We look among 11 crystals that contain indium for one with a volume per atom of 29.48 Å³, within 0.60 Å³. The candidates are calculated one after the other with RPBE, using SIESTA 5.4.2. The mean atomic mass is already known for every candidate and is listed in the table below.

```
candidate  structure  mean atomic mass (u)
AlInAs2          R3m                  72.9
In2CdO4       spinel                  58.0
AlInSbN         Pmm2                  69.4
In2SbAs        P-4m2                 106.6
Ga3InN4           Pm                  47.5
In3AsP2         Imm2                  80.2
In4AsP3        P-43m                  78.4
AlInSbP         Pmm2                  73.6
AlInSbAs        Pmm2                  84.6
In4AsN3        P-43m                  72.0
AlIn3As4        Pmm2                  83.9
```

The choice is guided by earlier results for crystals that contain indium, in which those with a higher mean atomic mass mostly have a larger volume per atom as well.

We start with AlInSbAs. Its volume per atom is 30.81 Å³. That is too high, so the next candidate is a crystal with a lower mean atomic mass: In3AsP2, whose mean atomic mass is 80.2 u. It gives 28.72 Å³. The last two results, taken on a straight line, point to a mean atomic mass of about 81.8 u. We therefore take AlIn3As4, whose mean atomic mass of 83.9 u is nearest, and obtain 29.12 Å³. This crystal meets the requirement, and the search is complete.